## Li2HgGeO4 (C222_1): determination of the strain along [010] under uniaxial stress required for a specified minimum direct gap

The task is to find the strain along [010] under uniaxial stress at which the minimum direct gap of Li2HgGeO4 (C222_1) reaches 2.949 eV, to within 0.006 eV. Calculations with HSE06@PBE in GPAW are used to answer it. Before these calculations, all structures had been relaxed using PBEsol. Runs are limited to -1.5, 0, +1.5 and +3 %, and no intermediate settings are available.

Starting at 0 %, the value obtained is 3.018 eV. That is too high. To establish the direction, a second run at +1.5 % was made, giving 2.982 eV. Drawing a straight line through the two most recent results puts the target near +2.9 %. At +3 %, the closest available setting, the result is 2.947 eV. That lies within tolerance, and no further runs are needed.

All calculations referred to above are set out below in the order performed.

```
strain (%)  minimum direct gap (eV)
0                             3.018
1.5                           2.982
3                             2.947
```